For ZnCd3S4 (Pm), we seek the biaxial strain in the (001) plane that yields an in-plane stress of 1.321 GPa to within 0.100 GPa, by means of Stillinger-Weber calculations in LAMMPS 22 Jul 2025. No settings other than -1, -0.5, +0.5 and +1 % were included in the calculations.

Starting at +0.5 %, we obtain 0.692 GPa.

The result to date is too low. It is established that more stretching needs more tensile stress, so the search continues with +1 %, for which a value of 1.366 GPa is obtained. The target is reproduced within the tolerance, and the search terminates at this point.